**Searching crystals that contain nitrogen for a chosen effective hole mass**

Here we look for a crystal with an effective hole mass of 0.416 mₑ, within 0.060 mₑ, among 10 crystals that contain nitrogen. One candidate at a time is calculated with r2SCAN using VASP. The table below collects the minimum direct gap for all candidates, known from earlier calculations.

```
candidate	minimum direct gap (eV)
TiZnN2 (P3m1)	1.6
CaHfN2 (P4/nmm)	2.2
Al2BN3 (P6_3mc)	5.1
CaTiN2 (P3m1)	2.3
CsAuC2N2 (R-3)	3.7
LuZrNO2 (Pmma)	1.7
Al5In3N8 (P3m1)	0.8
Hf3Si3N8 (R3)	3.2
AlIn5N6 (R3)	0.6
AlGaIn2N4 (Cm)	1.1
```

Here a trend helps: among crystals that contain nitrogen, a larger minimum direct gap mostly goes with a larger effective hole mass, according to earlier results. This guides which candidate to try next.

To start, we calculate AlGaIn2N4 and obtain 0.323 mₑ. That falls short, so the next candidate is TiZnN2, with a larger minimum direct gap of 1.6 eV. Its result is 0.426 mₑ. Here we have found the crystal we wanted, after two runs.